Screening of crystals that contain phosphorus for a given band gap

Which of 13 crystals that contain phosphorus has a band gap of 7.4 eV, within 0.3 eV? Candidates are run in turn with GLLB-SC in GPAW. Prior to these calculations, all structures had been relaxed with PBEsol.

The mean atomic mass is already known for all candidates and is listed as follows.

| candidate | mean atomic mass (u) |
|---|---|
| Na2CuP (Cmcm) | 35.1 |
| MgSiP2 (I-42d) | 28.6 |
| ZnP2 (I4_122) | 42.4 |
| Ga2InP3 (Imm2) | 57.9 |
| Ca3AsPO8 (R3m) | 27.2 |
| BPO4 (I-4) | 17.6 |
| GaIn3As2P2 (Cm) | 78.2 |
| SnPI (Cm) | 92.2 |
| Al2InAsP2 (Imm2) | 50.9 |
| GaIn3P4 (P-43m) | 67.3 |
| B3SbAsP (P3m1) | 43.3 |
| MgZnPI (Pm) | 61.9 |
| Cd2P3Cl (C2/c) | 58.9 |

In earlier results for crystals that contain phosphorus, mean atomic masses and band gaps mostly moved in opposite directions: a higher mean atomic mass, a smaller band gap. This trend guides the selection here.

1. First candidate: B3SbAsP. Calculated band gap: 0.8 eV.
2. Below target. The next candidate, BPO4, has a lower mean atomic mass of 17.6 u and returns 11.6 eV.
3. By a linear estimate the target corresponds to a mean atomic mass of about 27.6 u. The nearest remaining candidate, Ca3AsPO8 (27.2 u), gives 7.5 eV.

The value agrees with 7.4 eV within tolerance, which identifies this crystal as the one being searched for.